## Tuning the band gap of SiO2 (P6_222) through the biaxial strain in the (11-20) plane

To find the biaxial strain in the (11-20) plane at which SiO2 (P6_222) attains a band gap of 5.708 eV, within 0.007 eV, we performed a series of PBE+D3(BJ) calculations with CP2K. Structural relaxation had been carried out separately with r2SCAN before the properties were computed. Since runs are possible only at -2, -1, 0, +1 and +2 %, the answer is restricted to these values.

The search started from 0 %, which gives a value of 5.661 eV.

The result lies below the target. Because one run alone does not indicate the direction of change, we carried out a second calculation at +2 %, which yields 5.479 eV.

The value moved away from the target with the last step, so a run on the opposite side, at -1 %, was carried out and gives 5.706 eV.

This value lies within the tolerance, so the search was complete after three runs.